Which of 11 crystals that contain aluminium has an effective hole mass of 1.40 mₑ, within 0.04 mₑ? To answer this, candidates are calculated one after another using vdW-DF-C09 in SIESTA. Prior to these calculations, all structures had been relaxed using r2SCAN. Earlier calculations give the following values of band gap for the candidates.

\begin{tabular}{lrr}
\hline
candidate & structure & band gap (eV) \\
\hline
BaZrAl2O6 & R32 & 3.01 \\
Al5GaIn2As8 & Imm2 & 0.80 \\
Y2ScAl2InN6 & C2/m & 0.98 \\
BaZrAl2O6 & P2\_1/c & 3.99 \\
Al3Ga3In2As8 & C2 & 0.54 \\
Y2Al3InN6 & C2/m & 1.35 \\
Al7InSb3As2P3 & Pm & 0.51 \\
Al3InAs4 & Amm2 & 1.25 \\
ZrAl2PbO6 & R32 & 2.08 \\
CaZrAl2O6 & R32 & 3.66 \\
Al8Sb3As2P3 & Pm & 0.64 \\
\hline
\end{tabular}

For crystals that contain aluminium, previous results indicate that the effective hole mass is mostly larger where the band gap is larger, and the search makes use of this.

A first calculation, for ZrAl2PbO6, returns 1.26 mₑ. With the value below the target, a candidate with a larger band gap is needed, and BaZrAl2O6 (R32) (3.01 eV) gives 1.01 mₑ. The result for BaZrAl2O6 (R32) moved away from the target, against the rule of thumb, so the band gap is evidently not the only factor. The search continues. Since the result is below the target, BaZrAl2O6 (P2_1/c) is chosen next for its larger band gap of 3.99 eV. Its result is 1.43 mₑ. That matches the target of 1.40 mₑ to within tolerance, so this crystal is the one sought, found after three runs.